### Finding a crystal with a set minimum direct gap among crystals that contain nitrogen

Which of 10 crystals that contain nitrogen has a minimum direct gap of 2.08 eV, within 0.08 eV? To answer this, the minimum direct gap was calculated one candidate at a time using TM in VASP 6.6.1. For each of the candidates, the volume per atom had already been calculated previously, and the values are listed below.

| candidate | volume per atom (Å³) |
|---|---|
| MgZrN2 (R-3m) | 11.4 |
| NbAgN2 (R-3m) | 13.3 |
| MgHfN2 (R-3m) | 11.1 |
| MgTiN2 (R-3m) | 9.8 |
| Sc2AlInN4 (Cmmm) | 11.0 |
| GaN (wurtzite) | 11.4 |
| ScAl5N6 (P3m1) | 11.0 |
| ScAl2N3 (Immm) | 9.4 |
| YN (rock salt) | 14.6 |
| AlSiCN (P3m1) | 10.3 |

For crystals that contain nitrogen, earlier results indicate that a larger volume per atom usually goes together with a smaller minimum direct gap. This helped in deciding which candidate to try. The first calculation was done for YN, and the result is 0.62 eV. The result is too low, which points to a smaller volume per atom. The next candidate is therefore NbAgN2, with a volume per atom of 13.3 Å³, and it gives 0.91 eV. Because the last result is too low, MgZrN2 was taken next, as its volume per atom of 11.4 Å³ is smaller, and the calculation gives 2.09 eV. This meets the target of 2.08 eV within the tolerance, so the search ends with this crystal after three runs.